At which biaxial strain in the (0001) plane does the minimum direct gap of Na3Sb (P6_3/mmc) reach 0.87 eV? We allow a tolerance of 0.01 eV and find the answer with rSCAN calculations in GPAW 26.7.0. It helps to know from the start that runs are possible only at -2, -1, 0, +1 and +2 % and at no setting in between.

To start, we run the calculation at 0 %. It gives 0.84 eV.

The value is below the target. With only one result, we do not yet know which direction raises it, so we try +2 % next and get 0.77 eV.

The last two runs define a straight line, and that line reaches the target near -0.9 %. The closest setting on offer is -1 %. It gives 0.87 eV.

We have reached 0.87 eV within the tolerance, and the search ends here.